This brief seeks the thickness of a film with (10-10) faces that brings the electron affinity of GaAs (wurtzite) to 3.76 eV within 0.02 eV, using LDA in GPAW. The choice of setting is confined to 3.4, 6.9, 10.3 and 13.7 Å.

First run: 4.23 eV at 13.7 Å. The first run used a setting at one end of the available range, and its value was too high. Only settings on one side therefore remain, and the next is 6.9 Å, which gives 4.11 eV. The direction is right, the step too small. A run further on, at 3.4 Å, yields 3.75 eV. This is within the tolerance, so the search ends.